This section looks for the strain along [0001] under uniaxial stress at which MoC (WC type) has a uniaxial stress of -5.43 GPa. A deviation of 0.60 GPa is allowed. The calculations use MACE-MPA-0 in MACE 0.3.16. We were limited to runs at -1, -0.5, +0.5 and +1 %.

The first run, at +1 %, gives 5.86 GPa. So far the result is too high. Since more stretching needs more tensile stress, the next setting should be -0.5 %. The run with -0.5 % gives -2.89 GPa. The last two runs define a straight line. This line reaches the target at roughly -0.94 %. The run at the nearest setting, -1 %, gives -5.75 GPa. This value is close enough to -5.43 GPa. No further runs are needed.